W2MoSi6 (C222): finding the share of Si replaced by Ge that gives the wanted lattice parameter a

The question here is which share of Si replaced by Ge gives W2MoSi6 (C222) a lattice parameter a of 4.7244 Å, within 0.0100 Å. I calculated it with LDA in VASP 6.6.1. Runs are possible at 0, 16.7, 50, 83.3 and 100 % and at no other settings.

I started at 100 %, which gives 4.7582 Å. Since the starting setting was already an extreme one and the result was too high, I could only move in one direction. The next run, with 83.3 %, gives 4.7231 Å.

That is close enough to 4.7244 Å, so I ended the search here. Interpolated between runs, 4.7244 Å falls at roughly 83.9 %.